**Search for a target electron affinity among sheets that contain selenium**

The aim is to identify, among 8 sheets that contain selenium, a crystal whose electron affinity is 4.512 eV to within 0.060 eV. Candidates are calculated one after another with r2SCAN+rVV10 using the unnamed code. The geometries used here were obtained from an earlier relaxation with PBE+D3(BJ).

Values of band gap from earlier calculations are available for all candidates and are shown here.

```
candidate	form	band gap (eV)
Re3Se4Cl	2 layers	1.257
Hf4Se3S5	3 layers	1.020
Sb2Se3	3 layers	0.950
Ga3SeS2	single layer	2.672
InSe	single layer	2.043
Ga3Te2Se	2 layers	1.613
BiSbTe2Se	3 layers	0.569
Zr3HfSe8	3 layers	0.533
```

Earlier results for sheets that contain selenium show that those with a larger band gap mostly have a smaller electron affinity. This guides the choice of the next candidate.

For Ga3Te2Se, the first crystal calculated, the electron affinity is 3.662 eV.

Too low, so the search moves to a smaller band gap. BiSbTe2Se, with 0.569 eV, gives 4.481 eV.

This value lies within the tolerance, which identifies the crystal sought. The search stops after two runs.